Calculations with PBEsol in GPAW 26.7.0 are used to find the biaxial strain in the (010) plane at which ZrS2 (P2_1/c) has a volume per atom of 19.373 Å³, to within 0.040 Å³. The choice is limited to -1.6, -0.8, 0, +0.8 and +1.6 %, because runs were possible only at these settings.

At 0 %, the first calculation gives 19.793 Å³. Up to this point the value was too high. It is known that stretching a crystal usually gives it more volume, so the search moved to -0.8 % and obtained 19.602 Å³. A linear estimate from the last two runs puts the target at about -1.76 %, so the next run is at -1.6 %, the nearest setting available. It gives 19.399 Å³. The difference from the target is within the tolerance, and the search was complete after three runs.